# Searching over the biaxial strain in the (0001) plane for a chosen mean nearest-neighbour distance of LaHg2 (P6/mmm)

Which biaxial strain in the (0001) plane brings the mean nearest-neighbour distance of LaHg2 (P6/mmm) to 3.102 Å, give or take 0.005 Å? The calculations below, done with PET-OMat-S in UPET, settle it. Runs were only possible at -3, -2, -1 and 0 %, so the answer is limited to those points.

A first run at 0 % yields 3.114 Å. Here the physics helps: stretching a crystal usually moves its atoms apart. With the current value too high, the search moves to -2 %, giving 3.069 Å. Drawing a straight line through the last two points puts the target near -0.5 %. At -1 %, the closest setting available, the result is 3.091 Å. No setting hits the target. The target of 3.102 Å lies between the results for -1 % and 0 %, two neighbouring settings, but neither is within tolerance. The closest is -1 % at 3.091 Å, and a straight line between the two results reaches the target at about -0.5 %.